The share of N replaced by C at which the density of states near the Fermi level of HfTiN2 (P-3m1) reaches 0.34 states/eV per atom, within 0.01 states/eV per atom, was determined by calculations with PBEsol in Quantum ESPRESSO. The answer has to be looked for among 0, 5.56, 12.5 and 25 %, since runs are possible at these settings only.

A first run was made at 5.56 % and gave 0.39 states/eV per atom. Too high a value was obtained, and one run does not show which way to go. A second run at 0 % gave 0.42 states/eV per atom. By a linear estimate through the last two runs, about 14.8 % would be needed. At 12.5 %, the nearest setting available, 0.35 states/eV per atom was obtained. This lies within the tolerance, and the search was stopped after three runs.